Goal: the biaxial strain in the (001) plane at which the mean nearest-neighbour distance of Ta2Co (I4/mcm) reaches 2.568 Å, within 0.001 Å. Calculations use PBE in VASP. The available settings are -2, -1, 0, +1 and +2 %. No others can be run.

First setting 0 %. The value comes out as 2.572 Å. Stretching a crystal usually moves its atoms apart. The value so far is too high. So -2 % is tried next. It gives 2.564 Å. A straight line through the last two runs reaches the target at about -1.0 %. The nearest available setting is -1 %. It gives 2.568 Å. The target was 2.568 Å. This result is within the tolerance. No further runs are needed.